The search asks which of 15 crystals that contain scandium has a Young's modulus of 92.14 GPa, within 10.00 GPa. The Young's modulus is calculated with PET-OMAD-S+D3(BJ) in UPET, one candidate at a time. For each candidate, the formation energy is already available from earlier calculations and is collected in the table that follows.

```json
[
  {"candidate": "Sc2Ga3InN6 (P-3m1)", "formation energy (eV/atom)": -0.8534},
  {"candidate": "Y2Sc3AlN6 (C2/m)", "formation energy (eV/atom)": -1.9086},
  {"candidate": "ScGaN2 (R-3m)", "formation energy (eV/atom)": -1.2412},
  {"candidate": "Y2ScGaN4 (R3m)", "formation energy (eV/atom)": -1.5611},
  {"candidate": "Y2ScGaN4 (R-3m)", "formation energy (eV/atom)": -1.5692},
  {"candidate": "YSc2N3 (I4/mmm)", "formation energy (eV/atom)": -2.0955},
  {"candidate": "Y2Sc2AlN5 (R3m)", "formation energy (eV/atom)": -1.8770},
  {"candidate": "ScAlN2 (P4/mmm)", "formation energy (eV/atom)": -1.6891},
  {"candidate": "Y4ScInN6 (Cm)", "formation energy (eV/atom)": -1.6730},
  {"candidate": "YSc2In2N5 (R3m)", "formation energy (eV/atom)": -1.2412},
  {"candidate": "Sc2Al3InN6 (P-3m1)", "formation energy (eV/atom)": -1.4009},
  {"candidate": "ScAsTe2Se (R3m)", "formation energy (eV/atom)": -0.7253},
  {"candidate": "YSc2InN4 (C2/m)", "formation energy (eV/atom)": -1.5651},
  {"candidate": "Sc4AlInN6 (C2/m)", "formation energy (eV/atom)": -1.6657},
  {"candidate": "ScSbSe3 (R3m)", "formation energy (eV/atom)": -0.9504}
]
```

For crystals that contain scandium, earlier results show that the formation energy and the Young's modulus mostly move in opposite directions, with a higher formation energy usually meaning a lower Young's modulus. This pattern guided which candidates were tried.

The search begins with ScAlN2, and the calculation gives 449.70 GPa.

Being above the target, this calls for a higher formation energy. The next candidate is therefore ScAsTe2Se, whose formation energy of -0.7253 eV/atom leads to 88.19 GPa.

This crystal is the one that was looked for, and the search stopped here.